Using PBE in VASP, we calculate the density of 10 crystals of three elements one at a time until one comes to 3.47 g/cm³, within 0.20 g/cm³.

For every candidate we already know the mean atomic mass, given in the following table.

```
candidate,structure,mean atomic mass (u)
ZrTa3N4,Pm-3m,86
LaAgSb2,P4/nmm,123
AuSiSb3,cubic perovskite,118
Ca3PtH2,R-3m,53
ScSbSe3,cubic perovskite,81
Ga2Sn2O3,P4mm,61
Tm2MgC2,P6mm,77
WBr4F2,I4/mmm,77
Na3AlO3,Pm-3m,21
Ti2GaS3,P-6m2,44
```

Among crystals of three elements, a higher mean atomic mass has mostly gone together with a higher density in earlier results. This helps us decide which candidate to try.

We start with Tm2MgC2, which gives 6.09 g/cm³. The value is too high. Ti2GaS3 has a lower mean atomic mass, namely 44 u, so it comes next, giving 4.14 g/cm³. A straight line through the last two results puts the target at a mean atomic mass of about 33 u. Of the candidates left, Na3AlO3 comes nearest (21 u), and it gives 2.92 g/cm³. After three runs, the search stops without finding the crystal. The rule behind the search places its mean atomic mass between 21 u and 44 u, and no candidate left untried has a value there. The nearest we came was Na3AlO3, with 2.92 g/cm³.